For HfTi2NbO8 (Pmmm), the pressure is sought at which the lattice parameter a equals 3.0491 Å to within 0.0020 Å. The calculations use rev-vdW-DF2 in CP2K. Runs can be carried out at the following settings only: 0, 4, 8 and 16 GPa.

The search begins at 0 GPa, with a result of 3.0617 Å.

The value obtained is too high. Physically, pressure usually shortens the lattice parameters. The search accordingly proceeds to 4 GPa, with a result of 3.0492 Å. The target is 3.0491 Å, and this result falls within the tolerance. The search ends after two runs.